# Searching crystals of space group C2/m for a target mean nearest-neighbour distance

We search 11 crystals of space group C2/m for one with a mean nearest-neighbour distance of 3.0717 Å within 0.0200 Å, calculating the mean nearest-neighbour distance with PBE in VASP for one candidate at a time.

For every candidate, the mean atomic mass is already known and appears in the following table.

```json
[
  {"candidate": "Li2ZrNiO4", "mean atomic mass (u)": 28.47},
  {"candidate": "MgMnS2", "mean atomic mass (u)": 35.84},
  {"candidate": "Ti2NbVO8", "mean atomic mass (u)": 30.63},
  {"candidate": "Pb6Se5S", "mean atomic mass (u)": 139.18},
  {"candidate": "Co2Ir", "mean atomic mass (u)": 103.36},
  {"candidate": "Cd2SeSO8", "mean atomic mass (u)": 38.65},
  {"candidate": "Zr5TiN6", "mean atomic mass (u)": 49.00},
  {"candidate": "Zr2HfVS8", "mean atomic mass (u)": 55.70},
  {"candidate": "Y3AlN4", "mean atomic mass (u)": 43.72},
  {"candidate": "HfWMo2N4", "mean atomic mass (u)": 76.28},
  {"candidate": "KNaCo4Se4", "mean atomic mass (u)": 61.37}
]
```

We rely on earlier results for crystals of space group C2/m, in which a higher mean atomic mass mostly accompanies a larger mean nearest-neighbour distance, to select among the candidates.

A first calculation for MgMnS2 gives 2.5957 Å.

The value falls short of the target, and we choose HfWMo2N4, whose mean atomic mass is higher at 76.28 u. It gives 2.1950 Å.

With HfWMo2N4, the result moves the wrong way, against the rule of thumb. This means mean atomic mass does not account for everything, and we go on with the search. To bring the value up, we select Pb6Se5S, whose mean atomic mass of 139.18 u is higher, and obtain 3.0591 Å.

This crystal therefore matches the target of 3.0717 Å, and the search stops after three runs.